I am looking for a crystal among 8 crystals of three elements whose effective electron mass is 0.260 mₑ, within 0.010 mₑ. Each candidate is calculated in turn with GLLB-SC in GPAW. These calculations start from structures relaxed earlier with r2SCAN+rVV10. Below, the candidates are listed with their minimum direct gap, taken from earlier calculations.

```
candidate  structure  minimum direct gap (eV)
Sn4Se3S           Pm                     1.44
Al3B4N7           Cm                     5.79
Ge2TeSe       Pmc2_1                     1.22
IrTe6Br3        R-3c                     1.88
Sc2Ge2S5       P-3m1                     1.49
AlB2N3            Cm                     5.12
Sn2SeS        Pmc2_1                     1.46
W4TeS7           R3m                     2.08
```

The choice is guided by earlier results for crystals of three elements. In these, crystals with a larger minimum direct gap mostly also have a larger effective electron mass. The first candidate is AlB2N3, and its effective electron mass comes out as 1.084 mₑ. That is too high, so the next candidate should have a smaller minimum direct gap: Ge2TeSe, with 1.22 eV. It gives 0.258 mₑ. The search is complete after two runs, since this crystal is the one that was looked for.